Here the goal is a density of 12.2 g/cm³ for Ag (fcc), to within 0.1 g/cm³, by adjusting the share of Ag replaced by Pd. I did the calculations with PET-OMAD-S in UPET 0.3.1. I can only run the calculations at 0, 25, 50, 75 and 100 %, so the answer has to come from one of those settings.

I started at 75 % and got 11.8 g/cm³. That falls short of the target. With only one run the direction is unknown, so I checked 25 %, which gives 11.1 g/cm³. That step went the wrong way, so I tried 100 %, on the other side. It gives 12.2 g/cm³. That is within the tolerance, so I stopped there.